Calculations with SevenNet-0 in SevenNet are used to find which of 11 films that contain tantalum reaches a surface energy of 1.26 J/m², within 0.06 J/m². We go through the candidates one by one. Earlier calculations provide a useful starting point. The table lists the mean nearest-neighbour distance of every candidate.

| candidate | crystal structure | film | mean nearest-neighbour distance (Å) |
|---|---|---|---|
| TaNb2Ru9(0001) | P-3m1 | 20.0 Å | 2.6786 |
| Li4TaAlO6(010) | Amm2 | 15.5 Å | 1.8779 |
| TaNO(001) | P2_1/c | 10.2 Å | 1.9663 |
| Ta2O5(010) | Cmmm | 13.0 Å | 1.9434 |
| Ba2TaBiO6(010) | C2/m | 9.1 Å | 2.1669 |
| TaNb4Ru5(100) | C2/m | 13.2 Å | 2.6067 |
| TaW6(010) | Fmmm | 4.5 Å | 2.5193 |
| TaCo3(0001) | R-3m | 4.1 Å | 2.4907 |
| Ta2CS(11-20) | R-3m | 14.6 Å | 2.2623 |
| Zr2Ta3(0001) | R-3m | 14.6 Å | 2.7747 |
| LuTaO4(010) | C2/c | 16.3 Å | 1.9527 |

Among films that contain tantalum, a larger mean nearest-neighbour distance has mostly gone with a higher surface energy in earlier results. This helps us decide which candidate to try.

We start the search with TaNO(001) and obtain 1.49 J/m². We are above the target, so the next crystal should have a smaller mean nearest-neighbour distance. Li4TaAlO6(010) fits, with 1.8779 Å, and gives 0.47 J/m². A linear estimate from the last two results points to a mean nearest-neighbour distance of about 1.9464 Å. Among the remaining crystals, Ta2O5(010) is closest at 1.9434 Å, and it yields 0.61 J/m². The value is below the target. We therefore choose LuTaO4(010), which has a larger mean nearest-neighbour distance of 1.9527 Å, and obtain 1.26 J/m². The result lies within the tolerance, so we have found the crystal we wanted after four runs.